# A search of crystals that contain tungsten for a specified formation energy

From 12 crystals that contain tungsten, a crystal is to be identified whose formation energy is 1.0272 eV/atom, within 0.0500 eV/atom. The formation energy is obtained one candidate at a time from PBEsol calculations in Quantum ESPRESSO 7.5.

The values of volume per atom from earlier calculations are collected in the following table.

```
candidate	structure	volume per atom (Å³)
NbWSi4	Cmme	13.869
Ti2VW2N5	I4mm	9.452
WMo3	P2/m	15.393
WPb2	P6_222	21.559
V2WMo	Heusler	14.059
HfWN2	P-3m1	10.690
W3Mo	Pm-3n	15.826
TiCo4W	F-43m	11.644
CrW7N8	P3m1	9.765
Ta3NbW2C6	P-62m	10.940
ZrW3C4	R-3m	10.753
Na2WSnO6	R-3	11.716
```

Earlier results for crystals that contain tungsten show that those with a larger volume per atom mostly have a higher formation energy. This guides the choice of candidates. The first candidate is CrW7N8, whose formation energy comes out as -0.4421 eV/atom. The result lies below the target. The next choice is therefore W3Mo, whose volume per atom of 15.826 Å³ is larger. Its result is 0.1056 eV/atom. As the value falls short of the target, the next candidate should have a larger volume per atom. This is WPb2, at 21.559 Å³, which gives 1.0228 eV/atom. As this agrees with the target value of 1.0272 eV/atom within the tolerance, this crystal is the one sought.